Which of the crystals that contain aluminium has the wanted Fermi velocity

Out of 12 crystals that contain aluminium, I wanted one whose Fermi velocity came to 5.17 ×10⁵ m/s within 0.20 ×10⁵ m/s. I ran MS2 calculations in VASP, one candidate after another. For every candidate the mean atomic mass was already available, as listed below.

| candidate | structure | mean atomic mass (u) |
|---|---|---|
| Al2Rh | antifluorite | 52.3 |
| AlRh | CsCl type | 64.9 |
| AlGaSbN | Pmm2 | 58.1 |
| AlAu2 | I4/mmm | 140.3 |
| GaAlSb2 | C222 | 85.1 |
| ScAl | CsCl type | 36.0 |
| AlPt | CsCl type | 111.0 |
| AlRu | CsCl type | 64.0 |
| AlRu | R-3m | 64.0 |
| TiAl | P4/mmm | 37.4 |
| Al2Pt | antifluorite | 83.0 |
| AlIr | CsCl type | 109.6 |

Among crystals that contain aluminium, earlier results showed mean atomic mass and Fermi velocity mostly rising together: a higher mean atomic mass usually meant a higher Fermi velocity. This guided the choice.

I started with GaAlSb2, which gave 10.68 ×10⁵ m/s.

Since the value was too high, I went for ScAl, with a lower mean atomic mass of 36.0 u. It came out at 5.09 ×10⁵ m/s.

Since that was close enough to 5.17 ×10⁵ m/s, this crystal was the one sought.